We search for the pressure that brings the minimum direct gap of MoTe4Br (P-1) to 0.95 eV. The tolerance is 0.01 eV. All runs use r2SCAN+D3(BJ) in VASP 6.6.1. The settings available for runs are 0, 1, 2 and 4 GPa, and no others.

We start at 0 GPa. The result is 1.02 eV.

The first run at an extreme setting gave a value that was too high. This leaves settings on one side only. We therefore try 2 GPa. The result is 0.94 eV. This falls within the tolerance of the target value, 0.95 eV. The search ends after two runs.